### Finding the share of Li replaced by Na at which LiCl (rock salt) reaches a given bulk modulus

Using PBEsol in VASP 6.6.1, we search for the share of Li replaced by Na at which the bulk modulus of LiCl (rock salt) lies within 0.50 GPa of 29.84 GPa. In this exercise the calculations can be carried out only at the settings 0, 25, 50, 75 and 100 %, so the answer must be chosen from among these values.

A first calculation at 0 % yields 35.37 GPa. The first run sat at the very edge of the available settings, and its value came out too high. That leaves only one direction in which to move, so the next run uses 50 %. The result is 29.99 GPa. The result is within the tolerance of the target, so we stop here, having made two runs.